CrMoN2 (P-3m1): pressure needed for a given mean nearest-neighbour distance

CrMoN2 (P-3m1), mean nearest-neighbour distance. Want 2.089 Å, within 0.001 Å. Will scan pressure. MACE-MPA-0 calculations in MACE 0.3.16. We can compute at 0, 2, 4 and 8 GPa and at no other settings.

First run at 4 GPa: 2.082 Å. The result is too low. From physics, pressure usually brings the atoms closer together. So the search goes to 0 GPa. It gives 2.089 Å. This meets the target of 2.089 Å. Done after two runs.